Matching a required maximum zone-centre phonon frequency without LO shift within a set of crystals of space group P-43m

The search is for a crystal among 13 crystals of space group P-43m whose maximum zone-centre phonon frequency without LO shift is 435.6 cm⁻¹ within 20.0 cm⁻¹. Calculations with PBEsol in the unnamed plane-wave code are done for one candidate at a time.

Values of mean atomic mass are known in advance for all candidates and are shown below.

| candidate | mean atomic mass (u) |
|---|---|
| GaIn3N4 | 59 |
| Be4Te3O | 54 |
| AlB3P4 | 23 |
| Hf3GeO8 | 61 |
| Au4SO | 139 |
| Ga4Sb3As | 90 |
| AlIn3N4 | 53 |
| Si3Sn5 | 85 |
| Hg3PbTe4 | 165 |
| Hf3TiO8 | 59 |
| Cu3AsS4 | 49 |
| Sn7C | 105 |
| In4BiSb3 | 129 |

The choice was guided by a trend seen in earlier results for crystals of space group P-43m: a higher mean atomic mass mostly comes with a lower maximum zone-centre phonon frequency without LO shift.

For Hg3PbTe4, taken as the first candidate, 120.4 cm⁻¹ is obtained.

To bring the result up, Sn7C was tried, having a lower mean atomic mass of 105 u. It gives 432.5 cm⁻¹.

The search therefore stops here, since this is the crystal that was sought.